Using VASP 6.6.1 with rev-vdW-DF2, runs at several settings were made to find the shear strain between [110] and [001] at which the mean nearest-neighbour distance of Pt (fcc) is 2.7563 Å, within 0.0020 Å. Only the settings 0, +1.2, +2.4 and +3.6 % were available for the runs.

A first run was made at 0 % and gave 2.7926 Å. Run one used an end setting and came out too high. That leaves settings on one side only. Next is +2.4 %, which gives 2.7689 Å. From a linear estimate based on the last two runs, the target should be reached at about +3.7 %. Running at the nearest available setting, +3.6 %, gives 2.7571 Å. This is close enough to the target of 2.7563 Å, so the search ended after three runs.